# Finding the share of Ti replaced by Ge that gives TiO2 (P3_221) the wanted formation energy

The aim is to locate the share of Ti replaced by Ge for which TiO2 (P3_221) has a formation energy of −1.73 eV/atom, accurate to 0.07 eV/atom, and VASP calculations at the r2SCAN level serve this purpose. It should be kept in mind that the available settings are limited to 0, 33.3, 66.7 and 100 %.

The search begins at 33.3 %, where the result is −2.74 eV/atom. The result falls short of the target, but one run alone does not reveal which way to move, so a further calculation at 66.7 % follows and gives −2.27 eV/atom. The previous step fell short, though in the correct direction, and a run at 100 % beyond it gives −1.78 eV/atom. Since this meets the target of −1.73 eV/atom within the tolerance, the search ended here, having required three runs in all.